# Searching crystals of space group C2/m for a wanted formation energy

Which of 9 crystals of space group C2/m has a formation energy of −0.6462 eV/atom, within 0.0500 eV/atom? We calculate the formation energy with MACE-MPA-0 in MACE, one candidate at a time.

We already know the mean nearest-neighbour distance of each candidate from earlier calculations:

| candidate | mean nearest-neighbour distance (Å) |
|---|---|
| Li2ScAsS4 | 2.60 |
| Co2NiPtSi8 | 2.33 |
| Fe3Ni8Rh | 2.51 |
| Fe3Ni8Pt | 2.51 |
| Cu3Au5Sn8 | 2.73 |
| Zr4Hf2C3N3 | 2.30 |
| FeCoPt | 2.61 |
| Fe4NiPtIr2 | 2.60 |
| RuSnPb2O6 | 2.14 |

Earlier results for crystals of space group C2/m link the two properties: a larger mean nearest-neighbour distance mostly comes with a higher formation energy. This holds for crystals of space group C2/m, and we use it to guide the choice.

The first candidate is Fe4NiPtIr2. Its formation energy comes out as −0.0769 eV/atom.

That is too high. So next we pick a crystal with a smaller mean nearest-neighbour distance: Co2NiPtSi8, at 2.33 Å. It gives −0.4471 eV/atom.

From the last two results, a straight line points to a mean nearest-neighbour distance of roughly 2.18 Å. We take RuSnPb2O6, with 2.14 Å, as the closest. It gives −1.2891 eV/atom.

Using a straight line through the last two results, we aim for a mean nearest-neighbour distance near 2.29 Å. The best match left is Zr4Hf2C3N3, at 2.30 Å. It gives −1.2769 eV/atom.

After four runs, the search stops here without a match. The results so far, read together with the rule that guided the search, put the wanted mean nearest-neighbour distance between 2.30 Å and 2.33 Å. None of the untried candidates falls in that range. The closest result was for Co2NiPtSi8, at −0.4471 eV/atom.